Among 14 crystals that contain manganese, we look for a crystal whose maximum atomic spin moment equals 3.17 μB within 0.09 μB. Each candidate is calculated in turn with PBE in SIESTA. A relaxation with LDA provides the crystal structures used here. Earlier calculations provide the density of states near the Fermi level for every candidate, as the following table shows.

| candidate | DOS within 0.2 eV of the Fermi level (states/eV per atom) |
|---|---|
| Mn2Co4SiSb (R-3m) | 0.50 |
| Mn2CoPd (Pmmm) | 1.47 |
| Mn2Co4GeSb (R-3m) | 0.30 |
| NbMnGe (P-62m) | 0.66 |
| Mn2CoRu (Pmmm) | 1.50 |
| La2Mn3AuSi4 (P-4m2) | 0.64 |
| Sr2TiMnS6 (Fm-3m) | 0.36 |
| TaMnAlRu (F-43m) | 0.81 |
| TaMnAlPt (F-43m) | 0.73 |
| MnIr (P4/mmm) | 0.91 |
| Sr2TiMnSe6 (Fm-3m) | 0.44 |
| MnCrGa2 (Heusler) | 0.59 |
| MnNiP (P-62m) | 0.58 |
| Mn2FeCo (Pmmm) | 1.19 |

Among crystals that contain manganese, a higher density of states near the Fermi level mostly goes with a smaller maximum atomic spin moment in earlier results. We use this trend to choose the next candidate.

1. We start with Mn2CoRu, whose maximum atomic spin moment comes out at 2.17 μB.
2. The value falls short of the target, and we choose Mn2FeCo, whose density of states near the Fermi level is lower at 1.19 states/eV per atom. It gives 2.32 μB.
3. This is too low, so we turn to a crystal with a lower density of states near the Fermi level: TaMnAlRu, with 0.81 states/eV per atom, gives 0.85 μB.
4. With TaMnAlRu, the result moves the wrong way, against the rule of thumb. This means density of states near the Fermi level does not account for everything, and we go on with the search. To bring the value up, we select Mn2Co4GeSb, whose density of states near the Fermi level of 0.30 states/eV per atom is lower, and obtain 3.12 μB.

Mn2Co4GeSb meets the target with 3.12 μB, after four runs.